Screening films that contain calcium for a target surface energy

One candidate at a time, the surface energy of 9 films that contain calcium is calculated with MACE-MPA-0 in MACE until one comes to 2.5 J/m² within 0.1 J/m². For each candidate, the mean nearest-neighbour distance from earlier calculations is as follows.

```
candidate	crystal structure	film	mean nearest-neighbour distance (Å)
CaZrCu2Sn2(11-20)	R3m	9.0 Å	2.6976
CaFe2P2(101)	I4/mmm	7.1 Å	2.3483
CaSi2(11-20)	R-3m	7.7 Å	2.5685
CaMgS2(10-10)	R-3m	5.6 Å	2.5655
CaAg4Bi2(10-10)	R-3m	5.6 Å	2.9200
CaB6(110)	Pm-3m	8.8 Å	1.8682
CaMg2Bi2(0001)	P-3m1	22.8 Å	2.9861
SrCaTi2O6(100)	I-42m	10.8 Å	1.9942
CaAg(001)	Cmcm	7.0 Å	3.0169
```

In films that contain calcium, as earlier results show, a lower surface energy mostly accompanies a larger mean nearest-neighbour distance. The search uses this as a guide.

A first calculation, for CaMg2Bi2(0001), gives 0.5 J/m².

That is too low. The next candidate has a smaller mean nearest-neighbour distance: CaB6(110) (1.8682 Å), which gives 2.5 J/m².

That matches the target of 2.5 J/m² within the tolerance, so this is the crystal looked for, found after two runs.